**Finding the biaxial strain in the (100) plane that gives GeS (Pnma) a target minimum direct gap**

Which biaxial strain in the (100) plane brings the minimum direct gap of GeS (Pnma) to 1.671 eV, within 0.020 eV? Calculations with SCAN in GPAW can answer this. The geometries used here come from an earlier relaxation with rev-vdW-DF2. No settings other than 0, +1, +2 and +3 % can be used for the runs.

At 0 %, the calculation gives 1.307 eV.
An extreme setting was used first, and the value it produced is too low. The remaining options are all on one side, so the next run is at +2 %, with the result 1.678 eV.
This meets the target within the tolerance. The search is complete after two runs.
If one interpolates between the runs, a value of exactly 1.671 eV corresponds to about +1.96 %.